Finding a target surface energy among films that contain zinc

There are 11 films that contain zinc to choose from, and the goal is a surface energy of 0.728 J/m² within 0.040 J/m². Candidates are calculated in turn with MACE-MPA-0 in MACE.

Here is the mean nearest-neighbour distance of each candidate, taken from earlier calculations:

\begin{tabular}{lrrr}
\hline
candidate & crystal structure & film & mean nearest-neighbour distance (Å) \\
\hline
MgZnSe2(11-20) & R3m & 4.1 Å & 2.428 \\
ZnBe3O4(010) & Amm2 & 17.0 Å & 1.668 \\
Zn2TeS(11-20) & R3m & 4.0 Å & 2.368 \\
Zn2CdHg3Se3S3(10-10) & P31m & 18.5 Å & 2.468 \\
ZnCdSe2(11-20) & P3m1 & 4.2 Å & 2.459 \\
ZnAlNO(100) & Pca2\_1 & 5.5 Å & 1.805 \\
LaZnPO(100) & P4/nmm & 10.0 Å & 2.362 \\
ZnSiP2(11-20) & P3m1 & 3.7 Å & 2.225 \\
ZnGeN2(100) & Pna2\_1 & 13.6 Å & 1.894 \\
SrZn2P2(11-20) & P-3m1 & 4.0 Å & 2.509 \\
ZnCd2Se2S(100) & I-4m2 & 6.3 Å & 2.508 \\
\hline
\end{tabular}

For films that contain zinc, earlier results link a larger mean nearest-neighbour distance to a lower surface energy in most cases. This is used to pick the next candidate.

The first candidate is ZnCdSe2(11-20), with a surface energy of 0.191 J/m². Since the value falls short, a candidate with a smaller mean nearest-neighbour distance comes next. That is ZnSiP2(11-20) (2.225 Å), which gives 0.503 J/m². The result is below the target, so I moved to a crystal with a smaller mean nearest-neighbour distance, namely ZnGeN2(100) at 1.894 Å. It gives 1.506 J/m². After three runs, the search ends without a match. Going by the results so far and the rule that guided the search, the crystal we want should have a mean nearest-neighbour distance between 1.894 Å and 2.225 Å, but none of the untried candidates falls in that window. The closest result was that of ZnSiP2(11-20), at 0.503 J/m².